The task is to find the strain along [0001] under uniaxial stress that brings the minimum direct gap of Li3As (P6_3/mmc) to 2.541 eV, within 0.010 eV. Each run is an mBJ calculation in VASP. Before these calculations, all structures had been relaxed with PBEsol. Only the settings 0, +1, +2 and +3 % are open to us.

The search starts at 0 %, which gives 2.633 eV.

The first run used an extreme setting. Its value is too high. Only settings on one side remain. The next run uses +1 %. It gives 2.538 eV. This meets the target within the tolerance. The search took two runs.